Finding a target ionisation energy among films that contain tellurium

Sought is a crystal among 12 films that contain tellurium whose ionisation energy is 5.153 eV (within 0.040 eV). Candidates are calculated one after the other with PBEsol, using GPAW 26.7.0. The calculations were done on structures that had previously been relaxed with LDA.

For reference, band gap is listed below for all candidates, taken from calculations made earlier.

| candidate | crystal structure | film | band gap (eV) |
|---|---|---|---|
| ZnCd2Te2Se(010) | Imm2 | 4.3 Å | 1.5 |
| Cs2TeCl6(111) | Fm-3m | 17.4 Å | 2.4 |
| ZnHg2Te3(010) | – | 13 Å, Te at the surface | 0.7 |
| YBiTeO2(100) | I4mm | 7.8 Å | 1.3 |
| ZnHg2Te2Se(010) | – | 13 Å, Se at the surface | 0.5 |
| CdPbTeSe(11-20) | R3m | 4.2 Å | 1.4 |
| Cd2TeSe(11-20) | P3m1 | 8.8 Å | 1.6 |
| ZnHg2Te2S(010) | – | 13 Å, S at the surface | 0.3 |
| CdTe(110) | zinc blende | 6.8 Å | 1.5 |
| MnCdTe2(11-20) | P-3m1 | 4.1 Å | 0.5 |
| Sb4Te3S3(010) | C2/m | 8.2 Å | 0.8 |
| Cd2TeS(11-20) | P3m1 | 4.3 Å | 2.3 |

Previous calculations on films that contain tellurium mostly show a higher ionisation energy for those with a larger band gap. The search was guided accordingly.

The first candidate is Sb4Te3S3(010), for which 4.694 eV is obtained. The value lies below the target, and a candidate with a larger band gap is taken: CdPbTeSe(11-20) (1.4 eV), which gives 4.914 eV. Fitting a straight line to the last two results gives a band gap of about 2.1 eV. So Cd2TeS(11-20) is next, at 2.3 eV. Its result is 5.761 eV. Following a straight line through the last two results, a band gap of about 1.7 eV should fit. Cd2TeSe(11-20), with 1.6 eV, is the nearest remaining and gives 5.557 eV. The value lies above the target, and a candidate with a smaller band gap is taken: ZnCd2Te2Se(010) (1.5 eV), which gives 5.164 eV. This crystal matches the target of 5.153 eV within the tolerance and is taken as the result of the search.